This memo describes a search for the pressure at which VCu3O4 (I-42m) has a volume per atom of 11.590 Å³, within 0.030 Å³. Each run is a calculation with PET-OMat-S in UPET 0.3.1. Runs are possible at 0, 2, 4 and 6 GPa and at no other setting.

The first run, at 6 GPa, gives 11.425 Å³.
The value so far is too low. Since pressure lowers the volume per atom, the next run moves to 4 GPa, which gives 11.590 Å³.
This is within the tolerance, so the search ends here after two runs.